Using PBE+D3 in SIESTA, I looked for the strain along [0001] under uniaxial stress at which the density of SrSnO3 (R-3) equals 5.62 g/cm³ to within 0.01 g/cm³. The settings available to me were limited to -3, -2, -1 and 0 %.

At 0 %, the result is 5.52 g/cm³.

So far the value was too low. It is well established that stretching a crystal usually lowers its density, so the next setting to try was -1 %, and it gave 5.55 g/cm³.

A straight line through the last two runs reaches the target at about -3.3 %. The nearest setting available is -3 %, and it gives 5.62 g/cm³.

That result lies within the tolerance, so three runs were all it took.